# Effect of biaxial strain in the (0001) plane on the mean nearest-neighbour distance of AlGa4As3N2 (R3m)

The target is a mean nearest-neighbour distance of 2.1646 Å for AlGa4As3N2 (R3m), within 0.0009 Å. To find the biaxial strain in the (0001) plane that gives it, runs with r2SCAN in VASP were made. At present, runs can be set up at -1, 0, +1 and +2 % only.

At 0 %, the first run gives 2.1705 Å.
It is known that stretching a crystal usually moves its atoms apart. As the current value is too high, the next setting is −1 %, and it gives 2.1648 Å.
The target of 2.1646 Å is met within the tolerance, and no further runs are needed.